### In4SbAsP2 (R3m) and biaxial strain in the (0001) plane: a step-by-step search for a wanted mean nearest-neighbour distance

This search asks which biaxial strain in the (0001) plane gives In4SbAsP2 (R3m) a mean nearest-neighbour distance of 2.624 Å, with a tolerance of 0.001 Å. The answer comes from a series of calculations with GFN1-xTB in tblite. Only -0.8, 0, +0.8 and +1.6 % are available as settings for the runs, and any answer must be chosen from among them.

At 0 %, the starting point of the search, the result is 2.619 Å.

Because the current value is too low, we need to push it the other way. Here a basic physical fact helps: stretching a crystal usually moves its atoms apart. Following it, we choose +0.8 % and obtain 2.622 Å.

The last two runs define a straight line that crosses the target at around +1.33 %. At +1.6 %, the closest setting to that, the result is 2.624 Å.

That result is close enough to the target, 2.624 Å, and the search ends after three runs.